At which strain along [100] under uniaxial stress does the minimum direct gap of Li2Al2SiGe3O12 (P1) reach 3.82 eV, to within 0.01 eV? Calculations with PBE in ABINIT 10.8.3 are used to find out. Only the settings -1.6, -0.8, 0, +0.8 and +1.6 % are available for calculation.

A first calculation at 0 % yields 3.76 eV. The value is too low. A single run cannot tell us in which direction to move, so we try +0.8 % next, which gives 3.73 eV.

From the last two runs, a linear estimate places the target near -1.60 %. The run at -1.6 %, the nearest available, yields 3.82 eV. That is close enough to the target to count, and the search ends here.

The following table summarises each run in turn, in the order in which the calculations were done.

| strain (%) | minimum direct gap (eV) |
|---|---|
| 0 | 3.76 |
| 0.8 | 3.73 |
| -1.6 | 3.82 |